**Setting pressure so that Al6CuPt2 (P-3m1) has the wanted lattice parameter c**

This search concerns Al6CuPt2 (P-3m1): which pressure gives a lattice parameter c of 10.12 Å, within 0.01 Å? Each run is a PBEsol calculation in Quantum ESPRESSO. The settings available for the runs are 0, 2, 4 and 6 GPa, and no others.

Run one is at 0 GPa. It gives 10.26 Å.

So far the result is too high. We know that pressure usually shortens the lattice parameters, so the next run uses 4 GPa. It gives 10.16 Å.

A straight line through the last two runs reaches the target at about 5.6 GPa. The nearest available setting is 6 GPa, which gives 10.11 Å.

That result is close enough to the target of 10.12 Å, and we stop after three runs.

The table below lists all runs described above, in the order in which they were made.

```
pressure (GPa)  c (Å)
0               10.26
4               10.16
6               10.11
```